The task is to find, among 12 crystals of space group R3m, a crystal with a density of 4.60 g/cm³ give or take 0.30 g/cm³. We work through the candidates one by one, using r2SCAN in the unnamed code.

We already know the mean atomic mass of all candidates, as the following table shows.

<table>
<tr><th>candidate</th><th>mean atomic mass (u)</th></tr>
<tr><td>HfPbO3</td><td>86.74</td></tr>
<tr><td>CaSiGe</td><td>46.93</td></tr>
<tr><td>CuAgPdSn</td><td>99.14</td></tr>
<tr><td>YSc3GaN5</td><td>36.35</td></tr>
<tr><td>Al3Ga4Sb7</td><td>86.58</td></tr>
<tr><td>SiGe13</td><td>69.45</td></tr>
<tr><td>BePbP2</td><td>69.54</td></tr>
<tr><td>Ta2AlC</td><td>100.22</td></tr>
<tr><td>InB3Sb2P2</td><td>56.59</td></tr>
<tr><td>Al2In3N5</td><td>46.85</td></tr>
<tr><td>CuGePS</td><td>49.80</td></tr>
<tr><td>TaVWC2</td><td>87.95</td></tr>
</table>

Earlier results for crystals of space group R3m show that those with a higher mean atomic mass mostly have a higher density as well. We use this to guide the choice among the candidates.

The search opens with Ta2AlC, whose calculated density is 11.66 g/cm³. That is too high, so next we take a crystal with a lower mean atomic mass: CuGePS, whose mean atomic mass is 49.80 u. It gives 4.42 g/cm³. That makes this crystal the one we wanted, and the search is done.